Using VASP 6.6.1 and PBEsol, the density of 9 crystals that contain calcium is calculated candidate by candidate until one reaches 4.4 g/cm³ within 0.1 g/cm³.

The mean atomic mass of each candidate is already known and listed below.

| candidate | structure | mean atomic mass (u) |
|---|---|---|
| CaCu2O2 | I4_1/amd | 39.83 |
| CaMgSnPBr3 | Pmmm | 64.83 |
| Ca2ZrHfO6 | I4/m | 44.59 |
| CaLa2SnO6 | P2_1/c | 53.26 |
| CaAg5 | P6/mmm | 96.57 |
| CaCdPd2 | Heusler | 91.33 |
| CaFe2O4 | I4_1/amd | 30.82 |
| CaSn3Pb2O9 | P4mm | 63.64 |
| Ca2NiMoO6 | Fm-3m | 33.08 |

Earlier results for crystals that contain calcium show that those with a higher mean atomic mass mostly have a higher density. This guides the choice of the next candidate.

Starting with CaLa2SnO6, the calculation gives a density of 6.2 g/cm³.

Too high, then. Next is CaFe2O4, whose mean atomic mass of 30.82 u is lower, and it yields 4.4 g/cm³.

Here we have found the crystal in question, and no further run is needed.